This search looked for the biaxial strain in the (001) plane that gave HfTiO4 (P-42_1m) an effective hole mass of 2.28 mₑ, within 0.03 mₑ. The effective hole mass was calculated with LDA, using SIESTA. The crystal structures used here had been relaxed beforehand with PBEsol. Runs were possible only at the settings -0.5, 0, +0.5 and +1 %, so the calculations were limited to these values.

I started at +0.5 %, which gave 2.54 mₑ. The value was above the target. Since one run could not show the direction, a second run was made at −0.5 %, which gave 2.21 mₑ. The target was enclosed by the runs at −0.5 % and +0.5 %. A run at 0 %, between them, gave 2.36 mₑ. In the end no available setting worked. The target, 2.28 mₑ, was between the values from −0.5 % and 0 %, and both missed the tolerance. The best of these was −0.5 % at 2.21 mₑ. A linear fit between the two results suggested about −0.27 %.